We want to find the pressure at which HfMoCN (P-6) has a density of 10.782 g/cm³, to within 0.020 g/cm³. The calculations are done with PW91 in SIESTA 5.4.2. Keep in mind that calculations are possible at 0, 4, 8 and 12 GPa and at no other settings.

Run 1 is made at 0 GPa. Result: 10.321 g/cm³. Known from physics: pressure raises the density. With the current value too low, the search moves to 8 GPa and obtains 10.637 g/cm³.

From a linear estimate through the two most recent runs, the target should lie at about 11.7 GPa. The next run is at 12 GPa, the nearest available setting, and gives 10.782 g/cm³. The result is within the tolerance, which completes the search. In total we made three runs.